Which biaxial strain in the (100) plane gives the target volume per atom in Si5GeN8 (Pm)

Aim: find the biaxial strain in the (100) plane at which Si5GeN8 (Pm) has a volume per atom of 10.90 Å³, within 0.02 Å³. Method: SevenNet-l3i5, run in SevenNet 0.13.0. The available settings are -2.4, -1.6, -0.8 and 0 %, and no others.

First run at 0 %: the result is 10.94 Å³.

So far the result is too high. It is known that stretching a crystal usually gives it more volume. The search therefore moves to -1.6 %, which gives 10.72 Å³.

The target lies between the results at -1.6 % and 0 %, so the next run is at -0.8 %. It gives 10.83 Å³.

The search ends without a match. -0.8 % and 0 % are neighbours among the available settings, and their results bracket 10.90 Å³, yet both fall outside the tolerance. The closer one is 0 %, with 10.94 Å³. Linear interpolation puts the target at about -0.29 %.

For reference, the runs above in the order they were made.

```
strain (%)  volume per atom (Å³)
0                          10.94
-1.6                       10.72
-0.8                       10.83
```